**Locating a target band gap among crystals that contain sulfur**

One candidate at a time, the band gap of 12 crystals that contain sulfur is calculated with r2SCAN in VASP 6.6.1 until one lies within 0.09 eV of 4.01 eV.

Earlier calculations give the formation energy of each candidate, as listed below.

```
candidate          formation energy (eV/atom)
V2SiAs2S2 (P-6m2)                       −0.16
MgS (NiAs type)                         −1.65
AgHgBiS3 (Cc)                           −0.27
Zn2GaAgS4 (Aem2)                        −0.78
Zn2TeS (R3m)                            −0.69
CsCuS2 (Cmcm)                           −0.71
Al2GaInS6 (R3)                          −0.93
GaAuHg2Se3S (Cm)                        −0.32
SiSeS (P4/mbm)                           0.33
V3Au2TeS6 (P-62m)                       −0.78
Zn2Cd9HgS12 (Cm)                        −0.77
Sn2TeS (R-3m)                           −0.32
```

In earlier results for crystals that contain sulfur, the band gap is mostly smaller where the formation energy is higher. This is used to choose the next candidate. A first calculation, for CsCuS2, yields a band gap of 1.14 eV. This is too low, so a crystal with a lower formation energy is next: MgS, with −1.65 eV/atom. It gives 4.06 eV. The target of 4.01 eV is met by MgS, at 4.06 eV, after two runs.